Calculations with PBE+D3(BJ)+SOC in the unnamed plane-wave code were used to determine at which share of In replaced by Al the formation energy of In8Te2Se3S3 (P3m1) came to -0.5098 eV/atom, within 0.0080 eV/atom. The calculations were restricted to the settings 0, 12.5, 50, 75 and 100 %, and no other values were accessible.

A first run was made at 75 % and gave -0.5472 eV/atom. Too low a value had been obtained, and with only one run the direction was unclear. At 12.5 %, the second run gave -0.4590 eV/atom. Drawing a straight line through the last two results placed the target near 48 %. The closest setting available was 50 %, and it gave -0.5083 eV/atom. Since this fell within the tolerance, the search stopped after three runs.